What share of Ge replaced by Bi puts the distance to the site's neighbours of SiGe3 (C2/m) at 2.7020 Å? Within 0.0010 Å is good enough. We try settings one by one with PBEsol in GPAW. The choices are 0, 4.17, 8.33 and 16.67 %. Those are the only settings we can run.

The first run is at 8.33 %, and it gives 2.7047 Å. The value is too high. To see which way it moves, we need a second run. At 16.67 % it's 2.7358 Å. Oops, further off than before. We go the other way, to 0 %. It gives 2.4419 Å. We know it's between 0 % and 8.33 %. Try 4.17 %. That gives 2.7014 Å. That does it. The value at 4.17 % is 2.7014 Å, within range of 2.7020 Å. For exactly 2.7020 Å, interpolation between the runs gives about 4.93 %.